I looked for the biaxial strain in the (11-20) plane at which WSi2 (P6_222) has a strain normal to the plane of 1.046 %, allowing 0.100 % either way, and used r2SCAN in VASP for every run. The available settings are -2, -1, +1 and +2 %. No runs are possible between or beyond these values.

At -1 %, the first run gave 0.515 %. The value so far is too low. Since a crystal that is stretched in a plane usually gets thinner across it, I moved to -2 %, which gave 1.056 %. Since this lies within the tolerance, no further runs were needed. The search took two runs in total. Interpolating between the runs, I estimate that exactly 1.046 % would be reached at about -1.98 %.